Finding the biaxial strain in the (0001) plane at which Zn2TeS (P3m1) reaches a target density

I looked for the biaxial strain in the (0001) plane that brings the density of Zn2TeS (P3m1) to 4.937 g/cm³, within 0.010 g/cm³, using PBEsol in Quantum ESPRESSO and trying one setting after another. Bear in mind that the calculations can be set up at 0, +1, +2 and +3 % and at no other settings.

The first run, at 0 %, gave 5.146 g/cm³. Since the value was too high and stretching a crystal usually lowers its density, the sensible next step was +2 %. It gave 5.003 g/cm³. From a linear estimate based on the last two runs, the target should lie near +2.9 %, so I went to the nearest available setting, +3 %, and got 4.934 g/cm³. Since this lies within the tolerance, the search was complete after three runs.